Question: which of these 9 crystals that contain antimony reaches a Debye temperature of 298 K, within 6 K? We answer it with SevenNet-l3i5 in SevenNet, one candidate per run.

The mean atomic mass of each candidate is already known. It is listed below.

```
candidate,structure,mean atomic mass (u)
GaAlSb2,P4/mmm,85.1
Al3SbAs2,P3m1,58.8
Al3GaIn2Sb3As3,Cm,80.9
B6Sb3As2P,P31m,50.9
K3SbO3,I-43m,41.0
Al2GaInSbP3,P1,56.6
Sr3Si2Sb4,C2/c,89.6
GaIn3Sb4,P-43m,112.7
Ga2In3Sb3As2,Cm,99.9
```

We use a trend from earlier results. In crystals that contain antimony, a higher mean atomic mass usually comes with a lower Debye temperature.

Candidate 1 is Al2GaInSbP3. We get a Debye temperature of 337 K.

The result is too high, so we go to a higher mean atomic mass. The next candidate is Al3SbAs2 (mean atomic mass 58.8 u). We get 299 K.

This is the crystal we were looking for.